I was looking for one among 11 crystals that contain titanium with an elastic constant C33 of 157.7 GPa, to within 20.0 GPa. Each candidate was calculated in turn in UPET using PET-OMAD-S. I started from the volume per atom values that earlier calculations had produced for the candidates:

| candidate | structure | volume per atom (Å³) |
|---|---|---|
| Zr2TiNb3 | P-6m2 | 18.725 |
| ZrTi2Ta2Si5 | R3m | 16.742 |
| ZrTiTaAl5 | P4/mmm | 16.551 |
| NaTiS2 | R-3m | 17.538 |
| Ti5NbAl2C4 | P3m1 | 12.543 |
| Ti2TaAl5 | P4/mmm | 15.719 |
| Ti2NbN3 | I4/mmm | 9.738 |
| Ti3Nb3Al2C4 | P3m1 | 12.767 |
| TiSnN2 | R-3m | 12.059 |
| TiMo2 | I4/mmm | 15.337 |
| TiTaCN | P3m1 | 10.545 |

Earlier results for crystals that contain titanium showed that those with a larger volume per atom mostly had a lower elastic constant C33, so I used that to guide the choice.

I started with Ti2NbN3, which gave 581.3 GPa.

Since the value was too high, I went for NaTiS2, with a larger volume per atom of 17.538 Å³. It came out at 103.1 GPa.

A linear estimate from the previous two results put the target at a volume per atom near 16.647 Å³. Next was ZrTi2Ta2Si5, whose volume per atom of 16.742 Å³ was the closest left, and it came out at 145.6 GPa.

With this crystal inside the tolerance, the search was complete after three runs.